## Finding the biaxial strain in the (0001) plane that gives Al2PN (R3m) a chosen in-plane stress

We look for the biaxial strain in the (0001) plane that brings the in-plane stress of Al2PN (R3m) to 4.67 GPa, with a tolerance of 0.40 GPa, using PBE+D3(BJ) calculations in GPAW 26.7.0. The set of available settings is limited to -2, -1, +1 and +2 %.

The first calculation is made at -1 % and gives -1.89 GPa. The value so far is too low. Since more stretching needs more tensile stress, the next setting should be +2 %, which gives 4.51 GPa. As this falls within the tolerance, we stop the search, having made two runs in total.